Question: which of 9 crystals that contain hafnium reaches a bulk modulus of 66.0 GPa, within 5.0 GPa? I compute candidates one by one using PBE in VASP. I start from the volumes per atom of the candidates, which earlier calculations provide:

| candidate | structure | volume per atom (Å³) |
|---|---|---|
| HfO2 | fluorite | 10.876 |
| HfCdO3 | R32 | 13.521 |
| HfCu | CsCl type | 16.961 |
| Ba2SrHf3O9 | P4/mmm | 14.610 |
| HfTiC | Cmmm | 14.790 |
| HfZnP2 | R3m | 23.005 |
| BaCaHf2O6 | Pmm2 | 14.405 |
| K2Li2HfTiN4 | I-42m | 16.516 |
| HfGeO4 | Pmmm | 11.397 |

Within crystals that contain hafnium, earlier results link a larger volume per atom to a lower bulk modulus in most cases. I let this steer the search.

I start with HfCdO3, which gives 138.7 GPa.

The result is above the target. Next is HfCu, whose volume per atom is larger at 16.961 Å³. It gives 129.2 GPa.

That is too high, so I turn to a crystal with a larger volume per atom: HfZnP2, at 23.005 Å³. It gives 62.8 GPa.

This crystal fits the requirement. Search complete.